Target transverse speed of sound among crystals that contain manganese

Candidates are taken from 12 crystals that contain manganese and calculated one by one with MACE 0.3.16 at the MACE-MPA-0 level, until one has a transverse speed of sound within 0.07 km/s of 3.02 km/s. Mean atomic mass of the candidates, known in advance:

```json
[
  {"candidate": "Mn2In8CuAg", "structure": "P422", "mean atomic mass (u)": 99.99},
  {"candidate": "MnNi9PdPt", "structure": "P4mm", "mean atomic mass (u)": 73.72},
  {"candidate": "ZrVMn", "structure": "Imma", "mean atomic mass (u)": 65.70},
  {"candidate": "NbMnP2", "structure": "P-3m1", "mean atomic mass (u)": 52.45},
  {"candidate": "MnPdSi", "structure": "P-62m", "mean atomic mass (u)": 63.15},
  {"candidate": "MnCd4Te5", "structure": "Imm2", "mean atomic mass (u)": 114.26},
  {"candidate": "MnZn2CdO4", "structure": "Pm", "mean atomic mass (u)": 45.26},
  {"candidate": "Mn3Co5", "structure": "P3m1", "mean atomic mass (u)": 57.43},
  {"candidate": "LaMg2Mn", "structure": "P4/mmm", "mean atomic mass (u)": 60.61},
  {"candidate": "MgMn3F8", "structure": "Immm", "mean atomic mass (u)": 28.43},
  {"candidate": "Ti2MnCdO6", "structure": "R3", "mean atomic mass (u)": 35.91},
  {"candidate": "MnNiPt", "structure": "P3m1", "mean atomic mass (u)": 102.90}
]
```

For crystals that contain manganese, earlier results indicate that the transverse speed of sound is mostly lower where the mean atomic mass is higher. Candidates are selected accordingly. The first candidate is NbMnP2. Its transverse speed of sound is 3.89 km/s. Above target. A candidate with a higher mean atomic mass is taken: MnNi9PdPt, mean atomic mass = 73.72 u, giving 2.98 km/s. This crystal is the one that was looked for.